### Biaxial strain in the (001) plane required for a given minimum direct gap in BaTiO3 (P4mm)

Task: find the biaxial strain in the (001) plane at which BaTiO3 (P4mm) has a minimum direct gap of 2.29 eV (tolerance 0.02 eV). Calculations are run with PBE in VASP 6.6.1. Only the settings -1, 0, +1 and +2 % are available for calculation.

At 0 %, 2.35 eV is obtained.

Above target. To learn the direction, +2 % is tried next: 2.16 eV.

The linear estimate is about +0.6 %. Nearest setting: +1 %. Result: 2.26 eV.

The results for the neighbouring settings 0 % and +1 % enclose the target of 2.29 eV, but neither lies within the tolerance, so no suitable setting was found. The nearer of the two is +1 %, which gave 2.26 eV. Interpolating linearly, the target is reached at about +0.7 %.